This section concerns the biaxial strain in the (0001) plane needed for the density of Ga3SbP2 (P3m1) to reach 4.855 g/cm³, within a tolerance of 0.010 g/cm³. I ran PBEsol calculations in VASP at successive settings. Calculations can be carried out only at the following settings: -3, -2, -1 and 0 %.

The first run, at 0 %, gave 4.780 g/cm³. The value obtained so far was too low. Since stretching a crystal usually lowers its density, I chose −2 % as the next setting, which gave 4.928 g/cm³. The last two runs, joined by a straight line, point to about −1.0 %. At −1 %, the closest available setting, I obtained 4.855 g/cm³. This is close enough to 4.855 g/cm³ to fall within the tolerance, so no further runs were needed.

For reference, I give every run in the following table, in the order in which it was performed.

| strain (%) | density (g/cm³) |
|---|---|
| 0 | 4.780 |
| −2 | 4.928 |
| −1 | 4.855 |